This search looks among 9 films with (110) faces that contain oxygen for one with a surface energy of 1.87 J/m², within 0.04 J/m². Candidates are calculated one by one with SevenNet-l3i5+D3(BJ) in SevenNet. Earlier calculations report the mean nearest-neighbour distance for all candidates. The values are collected in the following table.

```
candidate        crystal structure    film  mean nearest-neighbour distance (Å)
TaRhO4(110)                 I4_1md   9.5 Å                               1.9400
In2Si2O7(110)                 C2/m  15.7 Å                               1.7289
HfSiO4(110)                  F-43m   8.8 Å                               1.6785
MgO(110)                 rock salt   4.5 Å                               2.0773
Ta2O5(110)                    Cmmm  11.1 Å                               1.9120
TiO2(110)                   rutile  13.0 Å                               1.8737
ZrHfO4(110)                 I4_1/a   5.4 Å                               2.0684
Ca2Ti2MnO8(110)               C2/m   5.2 Å                               1.9164
GeO2(110)                   rutile   6.3 Å                               1.8352
```

Among films with (110) faces that contain oxygen, a larger mean nearest-neighbour distance mostly goes with a higher surface energy. This follows from earlier results and guides the search.

1. First, TiO2(110) is calculated. The result is 0.77 J/m².
2. The value falls short of the target. ZrHfO4(110), whose mean nearest-neighbour distance is larger at 2.0684 Å, is calculated next. It gives 1.88 J/m².

This is the crystal we were looking for. No more candidates are needed.